### Setting the basal-plane Drude plasma energy of Zn (hcp) through the biaxial strain in the (0001) plane

Goal: the biaxial strain in the (0001) plane at which Zn (hcp) has a basal-plane Drude plasma energy of 8.58 eV, within 0.01 eV. Calculations with PBEsol in VASP. Runs are possible only at -1, 0, +1 and +2 %.

Beginning at 0 %: 8.73 eV. The value is above target. One run does not show which way to go, so −1 % is tried next, giving 8.80 eV. By a linear estimate the target lies at about +2.1 %. Next run at +2 %, the nearest setting: 8.58 eV. The target of 8.58 eV is met within tolerance, so the search stops here.

The runs described above are listed below in the order they were made.

\begin{tabular}{lr}
\hline
strain (\%) & basal-plane Drude plasma energy (eV) \\
\hline
0 & 8.73 \\
-1 & 8.80 \\
2 & 8.58 \\
\hline
\end{tabular}